This search looks for the pressure giving SiO2 (rutile) a mean nearest-neighbour distance of 1.7689 Å, with a tolerance of 0.0004 Å. Each run is a PET-OMat-S calculation in UPET. The set-up allows 0, 2, 4 and 8 GPa only, so any answer has to come from one of these.

The first run, at 0 GPa, gives 1.7734 Å. Current result too high. Physically, pressure usually brings the atoms closer together. That points towards 2 GPa, which returns 1.7712 Å. A straight line through the last two runs reaches the target at about 4.1 GPa. The nearest setting available is 4 GPa, which gives 1.7690 Å. This meets the target of 1.7689 Å to within the tolerance, and the search ends.